**Finding the biaxial strain in the (001) plane at which GaAlN2 (P-4m2) reaches a target density**

Calculations with PBEsol in VASP 6.6.1 are used to find the biaxial strain in the (001) plane at which the density of GaAlN2 (P-4m2) equals 4.704 g/cm³ to within 0.004 g/cm³. Only the settings -1, -0.5, 0, +0.5 and +1 % were available for the runs.

A first run is made at -1 % and gives 4.788 g/cm³.

It is known that stretching a crystal usually lowers its density. With the present value too high, the next run therefore uses 0 %, which yields 4.744 g/cm³.

From a straight line through the last two points, about +0.91 % should reach the target. Running at the nearest setting, +1 %, gives 4.703 g/cm³.

Here the tolerance is met, and the search stops after three runs in total.